**Finding the biaxial strain in the (001) plane for a set strain normal to the plane in SrCaTi2O6 (Cmmm)**

Here, SevenNet-l3i5 calculations in SevenNet 0.13.0 locate the biaxial strain in the (001) plane that gives SrCaTi2O6 (Cmmm) a strain normal to the plane of 0.7 % to within 0.1 %. Runs are possible at -2, -1, +1 and +2 % only.

The first run, at -2 %, gives 1.5 %. The current value is too high. It is known that a crystal that is stretched in a plane usually gets thinner across it. This points the search to -1 %, and the run there gives 0.7 %. This result is close enough to 0.7 %, and the search ends after two runs.